**Pressure as a route to a target lattice parameter a in Y2TaNbO8 (Immm)**

For Y2TaNbO8 (Immm), the aim is a lattice parameter a of 6.4589 Å, within 0.0070 Å, and the pressure needed for it is sought through calculations with PET-OMat-S in UPET. Runs could be performed at 0, 5, 10 and 20 GPa and at no other settings.

A first calculation at 20 GPa gives 6.3652 Å. Here the value was too low, and pressure usually shortens the lattice parameters. The next setting chosen on that basis was 10 GPa, giving 6.4252 Å. On a straight line through the two latest results, the target falls at about 4.4 GPa, and the run at 5 GPa, the nearest available setting, gives 6.4605 Å. That result is within the tolerance, and no further runs were needed.